The aim here is to identify, among 13 crystals that contain molybdenum, a crystal whose density equals 6.737 g/cm³ within 0.200 g/cm³. Candidates are calculated one after another with optB88-vdW in CP2K 2026.2. Known values of the mean atomic mass for all candidates are collected in the table below.

| candidate | mean atomic mass (u) |
|---|---|
| TaW2MoS8 (P3m1) | 75 |
| TaNbMo2Se8 (Pmm2) | 91 |
| NbMoN2 (P-6m2) | 54 |
| MoSnTeSe3 (P3m1) | 97 |
| WMoSe4 (P-6m2) | 99 |
| RuMo (WC type) | 99 |
| NbMo3 (P4/mmm) | 95 |
| TaVMo (P3m1) | 109 |
| Mo4TeSe7 (Cm) | 89 |
| PtMoSe4 (P-3m1) | 101 |
| Mo2SeS3 (P-6m2) | 61 |
| WMoSe6 (P4/mmm) | 94 |
| TiW2MoS8 (P3m1) | 64 |

Earlier results for crystals that contain molybdenum show that those with a higher mean atomic mass mostly have a higher density, and this guides the choice of candidates.

The first calculation, for NbMo3, gives a density of 9.602 g/cm³. This result is too high, so a crystal with a lower mean atomic mass is taken next: TaW2MoS8, with a mean atomic mass of 75 u. It gives 6.635 g/cm³. This crystal is therefore the one sought, and the search ends.